The question was at which biaxial strain in the (110) plane the band gap of SrHfO3 (P4/mbm) would be 3.62 eV, with a tolerance of 0.01 eV. It was answered by runs with PBE in CP2K. The available settings were limited to -4.5, -3, -1.5 and 0 %, and no runs were made at other values.

The run at 0 % came first and gave 3.72 eV. The value from the first run was too high, and that run had already used a setting at the limit of the range. This left settings on one side only. The run with -1.5 % gave 3.69 eV. A straight line through the last two runs reached the target at about -5.0 %. The nearest available setting, -4.5 %, gave 3.61 eV. This met the tolerance, and the search stopped after three runs.